Calculations (rev-vdW-DF2, VASP) are used to find at which strain along [100] under uniaxial stress the band gap of AgNO2 (Imm2) equals 1.196 eV, to within 0.006 eV. Only the settings -1.2, 0, +1.2 and +2.4 % are available for calculation.

Run 1, at 0 %: 1.159 eV.

This is too low. The direction is not known from one run, so a second run is made at -1.2 %. It gives 1.115 eV.

A straight line through the last two runs reaches the target at about +1.0 %. The nearest available setting, +1.2 %, gives 1.200 eV.

This is within the tolerance, and the search ends.